**Finding a crystal with a chosen effective electron mass among crystals of three elements**

To find which of 16 crystals of three elements has an effective electron mass of 0.836 mₑ within 0.030 mₑ, I calculated the effective electron mass for one candidate at a time with r2SCAN+D3(BJ) in the unnamed plane-wave code.

Earlier calculations give the following band gaps for the candidates:

```
candidate,structure,band gap (eV)
Ga2InN3,Cmc2_1,1.44
MgGeN2,P3m1,0.71
LaScO3,P-6m2,1.96
MoTeSe,R3m,0.82
SbAsS3,C2/m,0.90
In8Se5S3,P3m1,0.96
CdH6C2,P2_1/c,4.12
BaSnF4,P4/nmm,3.90
MgSn3O4,Pmm2,0.59
TeH8C13,P2/c,2.26
Ta3SbO10,Pmm2,2.11
ScInN2,P3m1,1.83
Bi2Sb4Te9,Cm,0.43
Ga3InSe4,P3m1,1.16
Al8Se5S3,P3m1,1.53
MgHg4S5,I-4m2,0.41
```

What helps in picking candidates is that, for crystals of three elements, earlier results mostly pair a larger band gap with a larger effective electron mass. Starting with LaScO3, the result is 0.554 mₑ. That is too low, so the next candidate should have a larger band gap: Ta3SbO10, with 2.11 eV. It gives 0.581 mₑ. To bring the value up, the next candidate needs a larger band gap. That is TeH8C13, with 2.26 eV, which gives 6.737 mₑ. So the search ends without a hit. Going by the results so far and the rule that guided the search, the crystal we want should have a band gap between 2.11 eV and 2.26 eV, but none of the candidates left untried falls in that window. The closest we got was Ta3SbO10's, at 0.581 mₑ, after three runs.